The density of Ga8Se7S (P3m1) is to reach 5.01 g/cm³, within 0.01 g/cm³, by a suitable choice of biaxial strain in the (0001) plane. Calculations with PBE+D3(BJ) in VASP 6.6.1 find it. The search is restricted to -3.6, -2.4, -1.2 and 0 %, since no other settings can be run.

The first run, at 0 %, gives 4.93 g/cm³. The value is too low. We know that stretching a crystal usually lowers its density, so -2.4 % is the setting to try, and it yields 5.10 g/cm³. Drawing a straight line through the last two points puts the target near -1.1 %. We run the nearest setting, -1.2 %, and get 5.02 g/cm³. The result meets the target 5.01 g/cm³ within the tolerance, so no further run is needed.